Task: find which of 12 crystals that contain selenium had a minimum direct gap of 0.343 eV, within 0.070 eV. The minimum direct gap was calculated with PBEsol in the unnamed code, one candidate at a time.

Known from previous calculations, the formation energy of the candidates was as follows.

```
candidate,formation energy (eV/atom)
Zn2TeSe (P2),-0.38
Mg3Cd3SeS5 (Pmm2),-0.98
Ca3GeSe4 (Pmmm),-1.56
ZnAu2SiSe2S2 (C2),-0.28
ZnHgSeS (R3m),-0.45
Mg6Se5S (R3),-1.25
PtSn3SeS7 (R3m),-0.44
LiGaSe2 (I-42d),-0.89
Cu2HgSiTeSeS2 (Cm),-0.29
ScCuSe2 (I-42d),-0.94
MgAl4As4Se (R3m),-0.57
GaCd2AgSe4 (I-42m),-0.49
```

The next candidate was chosen using earlier results for crystals that contain selenium, in which a higher formation energy mostly came with a smaller minimum direct gap. A first calculation on PtSn3SeS7 gave a minimum direct gap of 0.708 eV. Too high, so a crystal with a higher formation energy was taken next: Cu2HgSiTeSeS2 (formation energy -0.29 eV/atom). It gave 0.343 eV. Done: Cu2HgSiTeSeS2, at 0.343 eV, met the target after two runs in all.